Pt2Si (I4/mmm): setting the density by pressure

The question is which pressure brings the density of Pt2Si (I4/mmm) to 15.433 g/cm³, within 0.020 g/cm³. Calculations with r2SCAN in VASP answer it. Runs are possible only at 0, 2.5, 5 and 7.5 GPa.

Run one is at 0 GPa. It gives 14.961 g/cm³. The value so far is too low. It is known that pressure raises the density. This points to 5 GPa. The run there gave 15.278 g/cm³. The linear estimate from the last two runs is about 7.4 GPa. The closest setting on offer is 7.5 GPa. The result is 15.427 g/cm³. The value falls inside the tolerance. The search took three runs in all.

Run log, in order of execution:

```
pressure (GPa),density (g/cm³)
0,14.961
5,15.278
7.5,15.427
```